Goal: find the biaxial strain in the (001) plane at which the density of YSc3Al2N6 (C2) reaches 4.415 g/cm³, within 0.010 g/cm³. We run PBE calculations in the unnamed code. The only settings we can calculate are -2, -1, 0, +1 and +2 %.

We begin with 0 %, which yields 4.485 g/cm³. The current value is too high. Because stretching a crystal usually lowers its density, the search continues with +1 % and gets 4.414 g/cm³. We stop at +1 %, where the value of 4.414 g/cm³ meets the target. The search uses two runs.